Among 9 crystals that contain oxygen, we look for one whose mean nearest-neighbour distance equals 1.941 Å, within 0.020 Å, calculating one candidate after another with PET-OMAD-S in UPET 0.3.1.

The mean atomic mass of each candidate is already known and appears in the table below.

```json
[
  {"candidate": "Ba2CaMoO6", "structure": "Fm-3m", "mean atomic mass (u)": 51},
  {"candidate": "LaOF", "structure": "R-3m", "mean atomic mass (u)": 58},
  {"candidate": "MgTa2O6", "structure": "P4_2/mnm", "mean atomic mass (u)": 54},
  {"candidate": "TiGeO4", "structure": "F-43m", "mean atomic mass (u)": 31},
  {"candidate": "LuAlO3", "structure": "P6_3/mmc", "mean atomic mass (u)": 50},
  {"candidate": "CaZnC2O6", "structure": "R-3", "mean atomic mass (u)": 23},
  {"candidate": "Si2GeO6", "structure": "C2/c", "mean atomic mass (u)": 25},
  {"candidate": "Ir3WO8", "structure": "R-3", "mean atomic mass (u)": 74},
  {"candidate": "MoSnO5", "structure": "Pmc2_1", "mean atomic mass (u)": 42}
]
```

Earlier results for crystals that contain oxygen show that those with a higher mean atomic mass mostly have a larger mean nearest-neighbour distance. This guides the choice of the next candidate.

A calculation on MoSnO5 opens the search and returns 1.841 Å. This is too low, so the next candidate has a higher mean atomic mass: Ba2CaMoO6, at 51 u. It gives 2.160 Å. The last two results suggest, by a linear estimate, a mean atomic mass of about 45 u, so the next candidate is LuAlO3 (50 u). Its result is 1.939 Å. This crystal is the one the search looks for, so the search ends here.